# Looking through crystals with the zinc-blende structure for a given density of states near the Fermi level

The task is to find, among 8 crystals with the zinc-blende structure, one with a density of states near the Fermi level of 0.90 states/eV per atom (within 0.02 states/eV per atom). Candidates are calculated one by one using MS2 in GPAW. From earlier calculations, we already know the volume per atom of every candidate. The table lists them.

```
candidate  volume per atom (Å³)
GePb                     31.142
AgSe                     25.311
PdTe                     26.131
TaC                      13.836
NbGe                     24.308
LiO                      10.827
AgS                      22.613
AgTe                     29.640
```

We can use a trend seen before in crystals with the zinc-blende structure: a larger volume per atom mostly comes with a lower density of states near the Fermi level. It points to the next candidate.

The search opens with GePb, whose density of states near the Fermi level is 0.15 states/eV per atom. The last result sits below the target. Next comes AgS, with its smaller volume per atom of 22.613 Å³, and it gives 0.90 states/eV per atom. Found it after two runs. The search ends.